Goal: pick, from 9 crystals of space group P3m1, a crystal with an elastic constant C13 of 94.0 GPa within 4.0 GPa. The elastic constant C13 comes from PBE runs in GPAW 26.7.0, one candidate at a time. The following table gives the mean nearest-neighbour distance of the candidates, taken from earlier calculations.

| candidate | mean nearest-neighbour distance (Å) |
|---|---|
| Na3Li3Sb2 | 2.94 |
| ScGaInN3 | 2.23 |
| Na3Li3As2 | 2.77 |
| Na3Li3P2 | 2.69 |
| Na3Li3Bi2 | 3.01 |
| YScGaN3 | 2.26 |
| SnPb2SeS2 | 2.97 |
| ZrWC | 2.20 |
| LiGaSeS | 2.58 |

Earlier results show a trend within crystals of space group P3m1. A larger mean nearest-neighbour distance mostly comes with a lower elastic constant C13, which points to the next candidate. The first calculation, for Na3Li3Bi2, returns an elastic constant C13 of 3.7 GPa. Too low. The next choice is ScGaInN3, with a smaller mean nearest-neighbour distance of 2.23 Å, and it returns 91.8 GPa. That result matches the target within the tolerance, and this crystal is the one the search looks for.